Let's find the pressure at which the elastic constant C12 of Ge (diamond) hits 62 GPa, within 1 GPa. We use UPET 0.3.1 with PET-OMAD-S for each run. The settings we can run are 0, 1.5, 3, 4.5 and 6 GPa, and those are the only ones available to us.

At 0 GPa, our first calculation comes out at 44 GPa. Starting at the edge of the available settings gave a value below what we want. Nothing lies past that edge, so the search can only continue inward, with 3 GPa. That run gives 58 GPa. A straight line through the two most recent points crosses the target at about 3.9 GPa. Running at the nearest setting, 4.5 GPa, gives 65 GPa. So the search ends without a setting that works. The results for 3 GPa and 4.5 GPa sit on either side of 62 GPa, and each is outside the tolerance. Of the two, 4.5 GPa comes closest, with 65 GPa. Drawing a straight line between them, we would reach the target at roughly 3.9 GPa.